The task is to pick from 9 crystals of space group P4/mmm one whose entropy at 298 K is 32.9 J/(K·mol of atoms), to within 0.6 J/(K·mol of atoms). I run PBEsol calculations in VASP for one candidate after another.

Here is the mean nearest-neighbour distance of each candidate as known from earlier calculations.

| candidate | mean nearest-neighbour distance (Å) |
|---|---|
| SrAgO2 | 2.232 |
| K2PtCl4 | 2.558 |
| AlNi | 2.479 |
| PtWMo2 | 2.768 |
| TaAl3 | 2.782 |
| Mg2AuRh | 2.745 |
| Y2CuIr | 2.944 |
| TiZnIr2 | 2.632 |
| ScZrN2 | 2.252 |

Among crystals of space group P4/mmm, a larger mean nearest-neighbour distance has mostly gone with a higher entropy at 298 K in earlier results, and this guides my choice. I begin with AlNi and get an entropy at 298 K of 25.7 J/(K·mol of atoms). Since that falls short, I pick Mg2AuRh, with the larger mean nearest-neighbour distance of 2.745 Å. Its result is 32.7 J/(K·mol of atoms). That matches the target of 32.9 J/(K·mol of atoms) within the tolerance, so I stop here.